Finding a crystal with the right formation energy among crystals that contain titanium

Among 10 crystals that contain titanium, which one has a formation energy of −2.55 eV/atom, within 0.10 eV/atom? We calculate the formation energy one candidate at a time with PBE in GPAW 26.7.0. To start with, this is the mean nearest-neighbour distance of each candidate from earlier calculations:

```
candidate            mean nearest-neighbour distance (Å)
HfTiW2O8 (Pmmm)                                     2.01
TiNbO4 (Pmn2_1)                                     1.99
ZrTiGe2 (Pmn2_1)                                    2.65
Ti2Al3C4 (P6_3/mmc)                                 2.05
TiAlCoCu (P4mm)                                     2.53
Sr2TiSnO6 (P4/mbm)                                  2.13
TiGaCu6 (P4/mmm)                                    2.61
TiTa (Cmmm)                                         2.84
TiCo (R-3m)                                         2.49
Zr2TiAl (R-3m)                                      2.94
```

For crystals that contain titanium, earlier results show that the mean nearest-neighbour distance and the formation energy mostly rise together, with a larger mean nearest-neighbour distance going along with a higher formation energy, and that guides the search.

1. First up is Ti2Al3C4, which gives −0.43 eV/atom.
2. The result is too high, so a crystal with a smaller mean nearest-neighbour distance comes next: TiNbO4, with a mean nearest-neighbour distance of 1.99 Å. It gives −2.78 eV/atom.
3. Drawing a straight line through the last two points, the target should sit near a mean nearest-neighbour distance of 2.00 Å. The closest remaining candidate is HfTiW2O8, at 2.01 Å, which gives −2.41 eV/atom.

Let me sum up where we are. The rule behind the search, together with the results in hand, narrows the mean nearest-neighbour distance of the crystal we need to the range from 1.99 Å to 2.01 Å. None of the remaining untried candidates sits inside it, so the search stops here. The closest value we saw was −2.41 eV/atom, and it belongs to HfTiW2O8.